At which biaxial strain in the (0001) plane does the mean nearest-neighbour distance of VC (WC type) reach 2.1229 Å, within 0.0020 Å? MACE-MPA-0 calculations in MACE answer this. No setting other than -2, -1, 0, +1 and +2 % can be run.

The first run, at -2 %, gives 2.1070 Å. So far the result is too low, and stretching a crystal usually moves its atoms apart. The search therefore moves to -1 % and obtains 2.1144 Å. From a straight line through the last two points, the target lies at about +0.1 %. At 0 %, the nearest available setting, the run gives 2.1222 Å. The result is close enough to 2.1229 Å, and the search ends here.

The table lists all runs described above in the order in which they were made.

| strain (%) | mean nearest-neighbour distance (Å) |
|---|---|
| -2 | 2.1070 |
| -1 | 2.1144 |
| 0 | 2.1222 |